Ionisation energy of KAgBr2 (P-3m1) as a function of thickness of a film with (10-10) faces

For KAgBr2 (P-3m1), the ionisation energy depends on thickness of a film with (10-10) faces. Which value gives 6.394 eV, within 0.006 eV? HSE06@PBE calculations in GPAW 26.7.0 decide. Structure relaxation was done separately, with r2SCAN. Each run must use one of the listed settings. These are 3.7, 7.3, 11 and 14.7 Å.

We start at 3.7 Å. The result is 6.314 eV. At the end of the range, the first run gave a value that is too low. That leaves settings on one side only. Next is 7.3 Å, which gives 6.393 eV. That is close enough to 6.394 eV. The search stops after two runs.